# Search over biaxial strain in the (110) plane for a wanted volume per atom of LiZnN (half-Heusler)

Sought: the biaxial strain in the (110) plane at which LiZnN (half-Heusler) has a volume per atom of 10.047 Å³, within 0.010 Å³. Calculations with CHGNet 0.3.0 in the chgnet package. Calculations can be run at -0.8, 0, +0.8 and +1.6 % and at no other settings.

The first run, at 0 %, gives 9.957 Å³. As stretching a crystal usually gives it more volume, a value that is too low points to +1.6 %. That run gives 10.090 Å³.

The last two runs, joined by a straight line, put the target near +1.08 %. At +0.8 %, the closest setting available: 10.016 Å³. Neither +0.8 % nor +1.6 %, the two settings whose results enclose 10.047 Å³, is within tolerance. +0.8 % is closer, giving 10.016 Å³. A straight line between them places the target at approximately +1.14 %.